To determine the share of I replaced by F at which KI (rock salt) attains a Debye temperature of 178.6 K, within 10.0 K, a series of PBEsol calculations was carried out in VASP. Only the settings 0, 25, 50, 75 and 100 % can be examined, as the runs are restricted to these values.

The value obtained at 25 %, the starting point, is 150.0 K. The result lies below the target. To find out which way to go, a further run at 75 % was performed, which gives 222.8 K. Drawing a straight line through the last two points suggests a setting of about 45 %. The calculation at 50 %, the nearest possible value, gives 177.0 K. This lies within the tolerance, and the search ended there.